Finding the share of Sb replaced by Bi at which Cs5Sr2Sb3 (I4/mmm) reaches a set longitudinal speed of sound

The task is to find the share of Sb replaced by Bi at which Cs5Sr2Sb3 (I4/mmm) has a longitudinal speed of sound of 2.56 km/s, to within 0.02 km/s. I use PET-OMat-S+D3(BJ) in UPET for the runs. In this workflow I am limited to the settings 0, 33.3, 66.7 and 100 %.

I start at 33.3 %, which gives 2.45 km/s. That is too low, and one run does not tell me which way to go, so I make a second run at 0 %. It gives 2.55 km/s. With that, the target is met and no further runs are needed.